**Selecting from crystals that contain lanthanum by minimum direct gap**

The aim is to find, among 10 crystals that contain lanthanum, one with a minimum direct gap of 1.5 eV (tolerance 0.1 eV). Candidates are calculated one by one using PBE in ABINIT. Structures were taken as relaxed with PBEsol prior to the calculations reported here. Each candidate's mean atomic mass, known in advance, is as follows.

| candidate | structure | mean atomic mass (u) |
|---|---|---|
| La2Br3Cl3 | Pm | 78 |
| LaAl2BiO6 | R32 | 50 |
| La2O3 | P-3m1 | 65 |
| LaLuAl2O6 | R32 | 46 |
| La2ScAlO6 | Pm | 45 |
| Ba2LaAg5S6 | C2/m | 82 |
| Ba2LaAg5Te6 | C2/m | 123 |
| LaYAl2O6 | Imm2 | 38 |
| La2SO2 | P-3m1 | 68 |
| La2LuScO6 | Pm | 59 |

Earlier results for crystals that contain lanthanum show that those with a higher mean atomic mass mostly have a smaller minimum direct gap, and this guided the choice of candidates.

A first calculation for LaYAl2O6 returns 4.2 eV.

Too high. Moving to a higher mean atomic mass, the search takes La2Br3Cl3, at 78 u, which returns 3.5 eV.

With the result too high, the next choice is Ba2LaAg5Te6, which has a higher mean atomic mass (123 u). The calculation gives 1.1 eV.

As the result falls short of the target, the next candidate has a lower mean atomic mass. Ba2LaAg5S6 (82 u) yields 1.5 eV.

This crystal is therefore the one sought, and the search ends here.